**Pressure needed for the target lattice parameter a of InTe (rock salt)**

The task is to find the pressure giving InTe (rock salt) a lattice parameter a of 6.054 Å, to within 0.010 Å. Runs are done with PW91 in Quantum ESPRESSO. Calculations can be run at 0, 2, 4, 6 and 8 GPa and at no other settings.

Starting at 4 GPa gives 6.110 Å. The value so far is too high. Since pressure usually shortens the lattice parameters, the next run used 6 GPa, which gave 6.047 Å. The target, 6.054 Å, is met within tolerance. Search complete.